Calculations with PBEsol in Quantum ESPRESSO 7.5 were run for AlN (wurtzite) to find the biaxial strain in the (11-20) plane giving a minimum direct gap of 4.13 eV, within 0.01 eV. Runs could be carried out only at -2.4, -1.6, -0.8 and 0 %.

At -1.6 %, the first calculation gave 4.17 eV. The value was above the target. Since a single run gave no direction, we tried 0 % next, which gave 4.08 eV. A linear estimate from the last two runs put the target at about -0.89 %, so we ran at -0.8 %, the closest setting available. It gave 4.13 eV. This result, 4.13 eV at -0.8 %, met the target, and the search was complete after three runs.

All runs made so far are collected in the following table in the order they were carried out.

```
strain (%)  minimum direct gap (eV)
-1.6                           4.17
0                              4.08
-0.8                           4.13
```